The aim of this search is to find the pressure at which the mean nearest-neighbour distance of HfTaGeO6 (Imm2) reaches 2.0973 Å, within 0.0020 Å. Each setting is checked by a calculation with PET-OMat-S in UPET 0.3.1. No runs can be made between the listed settings, which are 0, 5, 10 and 15 GPa.

A first calculation at 0 GPa yields 2.1320 Å. It is known that pressure usually brings the atoms closer together. With the value so far too high, the workflow continues on the side this indicates and calculates 10 GPa, which yields 2.1080 Å. From the last two points, a linear estimate places the target at roughly 14.5 GPa. The run at 15 GPa, the closest setting on offer, returns 2.0975 Å. This meets the target within the allowed tolerance, and the search ends with three runs in total.